The task is to find the thickness of a film with (100) faces at which B3PN2 (Imm2) has a surface energy of 1.35 J/m², within 0.03 J/m². I use LDA calculations in GPAW for it. Keep in mind that the setup allows 4.1, 5.5, 6.9 and 8.3 Å and nothing else.

At 6.9 Å, the first run comes out at 1.45 J/m². That is too high, and one run does not tell me which way to go, so I make a second run at 4.1 Å. It gives 1.95 J/m². The value gets worse, so the direction is wrong. At 8.3 Å, on the other side, I get 1.34 J/m². That is within the tolerance, and the search stops here.